PET-OMat-S calculations in UPET 0.3.1 are used to identify, among 10 crystals of space group Imm2 that contain phosphorus, a crystal whose transverse speed of sound equals 3.6 km/s within 0.1 km/s. One candidate is calculated at a time. The candidates are listed below together with their known mean atomic masses.

<table>
<tr><th>candidate</th><th>mean atomic mass (u)</th></tr>
<tr><td>Ga3AsP2</td><td>58</td></tr>
<tr><td>Al3AsP2</td><td>36</td></tr>
<tr><td>AlGa2In2P5</td><td>55</td></tr>
<tr><td>In3AsP2</td><td>80</td></tr>
<tr><td>AlIn4P5</td><td>64</td></tr>
<tr><td>Al3As2P</td><td>44</td></tr>
<tr><td>AlIn2SbP2</td><td>73</td></tr>
<tr><td>GaIn2As2P</td><td>80</td></tr>
<tr><td>GaIn4P5</td><td>68</td></tr>
<tr><td>HfVAsP</td><td>84</td></tr>
</table>

For crystals of space group Imm2 that contain phosphorus, it is known from earlier results that the transverse speed of sound is mostly lower where the mean atomic mass is higher. This relation is applied when candidates are chosen.

For GaIn2As2P, chosen as the starting candidate, the transverse speed of sound is found to be 2.5 km/s. A lower mean atomic mass is sought next because the value is too low, and Al3As2P, with a mean atomic mass of 44 u, gives 3.6 km/s. The target of 3.6 km/s is thus met by this crystal, and no further candidates were examined.